This search finds the share of Ge replaced by Si that gives Ge3N4 (Fd-3m) a lattice parameter a of 7.94 Å, within 0.03 Å. Each run is a MACE-MPA-0 calculation in MACE. Only the settings 0, 33.3, 66.7, 83.3 and 100 % can be computed.

At 83.3 %, the first run yields 7.88 Å. The value lies below the target. With one point the direction is unknown, so a second run follows at 100 %, giving 7.81 Å. A straight line through the last two runs reaches the target at about 69 %. The nearest available setting, 66.7 %, gives 7.96 Å. At 66.7 %, the value of 7.96 Å meets the target of 7.94 Å. The search took three runs.